Task: among 14 crystals that contain zirconium, locate one whose mean nearest-neighbour distance lies within 0.030 Å of 2.704 Å. Each candidate gets its own PET-OMAD-S calculation in UPET. Each candidate comes with a known mean atomic mass, as follows:

```
candidate     structure  mean atomic mass (u)
Zr2TaNbN4            Cm                  64.0
Zr4As4C          I4/mmm                  75.2
ZrBe5               R32                  22.7
Ba3ZrRu2O9     P6_3/mmc                  56.6
ZrTi3N4           Pm-3m                  36.4
ZrTaC2            P-3m1                  74.0
Lu3ZrP4           Pm-3m                  92.5
ZrHf2Si3N8           P1                  46.0
ZrHf2SiO8            Cm                  50.4
ZrV2        cubic Laves                  64.4
ZrTaNbSi6            P2                  59.3
ZrHfWC3            P3m1                  81.6
ZrSi5C6              R3                  25.3
Zr4C3N             R-3m                  51.9
```

Among crystals that contain zirconium, a higher mean atomic mass mostly goes with a larger mean nearest-neighbour distance, according to earlier results. The search uses this to pick candidates.

Zr4As4C goes first, with a mean nearest-neighbour distance of 2.503 Å. Below target, so a higher mean atomic mass is next: Lu3ZrP4 (92.5 u) gives 2.688 Å. The result meets the target of 2.704 Å, so this crystal is the answer.